## The biaxial strain in the (0001) plane needed for a given in-plane stress of Ge3Sn (P-6m2)

Here I looked for the biaxial strain in the (0001) plane that gives Ge3Sn (P-6m2) an in-plane stress of -3.17 GPa, allowing a deviation of 0.30 GPa. All runs used r2SCAN in VASP. Keep in mind that we can only run the calculations at -2, -1, +1 and +2 %, so the answer has to be one of those settings.

Starting at +2 %, the value is 2.68 GPa. The current result is too high, and more stretching needs more tensile stress. Putting those two together, the next setting to try was -1 %. It gave -1.51 GPa. A linear estimate from the last two runs suggests -2.2 %. I ran the nearest available setting, -2 %, and got -3.19 GPa. This result is within the tolerance, which ends the search.